Selection by degree of spin polarisation near the Fermi level among crystals of space group Pmmm

vdW-DF-cx calculations in SIESTA, one candidate at a time, seek a degree of spin polarisation near the Fermi level of 54 % (within 2 %) among 10 crystals of space group Pmmm. Earlier calculations provide the mean nearest-neighbour distance of every candidate, listed below.

```
candidate  mean nearest-neighbour distance (Å)
FeCoCuPd                                 2.521
FeCoNiPd                                 2.536
Co2NiPt                                  2.435
CoNiPdPt                                 2.609
MnFeCoPd                                 2.545
Mn2NiPt                                  2.565
Fe2NiPt                                  2.496
FeNiPdPt                                 2.627
FeCoPdRh                                 2.611
MnNiPdPt                                 2.645
```

Among crystals of space group Pmmm, those with a larger mean nearest-neighbour distance have mostly had a lower degree of spin polarisation near the Fermi level in earlier results, and the choice of candidates follows this.

The first candidate is Mn2NiPt, with a degree of spin polarisation near the Fermi level of 38 %. This is too low, so a crystal with a smaller mean nearest-neighbour distance comes next: FeCoCuPd, with 2.521 Å. It gives 64 %. A straight line through the last two results puts the target at a mean nearest-neighbour distance of about 2.538 Å. Of those left, FeCoNiPd comes nearest (2.536 Å) and gives 60 %. A straight line through the last two points calls for a mean nearest-neighbour distance of about 2.559 Å. MnFeCoPd, whose mean nearest-neighbour distance is 2.545 Å, comes nearest and gives 56 %. This crystal meets the target 54 % within the tolerance and ends the search after four runs.